**Which of the crystals that contain calcium has the formation energy we are after?**

The search is for one of 11 crystals that contain calcium with a formation energy of -0.79 eV/atom, give or take 0.09 eV/atom. Each candidate is calculated in turn with PBE in SIESTA 5.4.2. Earlier calculations already give the volume per atom of each candidate, as listed below.

```
candidate,structure,volume per atom (Å³)
CaZr2PbO6,P4mm,14.734
CaLi2MgP2O8,P-3,10.788
BaSr2Ca3Hg4,Pm,32.404
Ca6InAu,C2/m,33.589
CaInAs,P-62m,26.494
CaPd2,cubic Laves,19.198
Ca4SnPbO8,P2/m,14.037
Ca6AlAu,C2/m,32.950
Ca2Cu3O5,Immm,11.762
Sr2Ca2Bi2O,Imm2,29.933
CaGe2O5,P-1,11.943
```

Among crystals that contain calcium, a larger volume per atom has mostly gone together with a higher formation energy in earlier results. That helps decide which candidate to try.

The search begins with Ca2Cu3O5, giving -1.51 eV/atom.

Since the value falls short, we look for a larger volume per atom and choose CaPd2, with 19.198 Å³. Its result is -0.74 eV/atom.

That settles it: this crystal is the one we were after.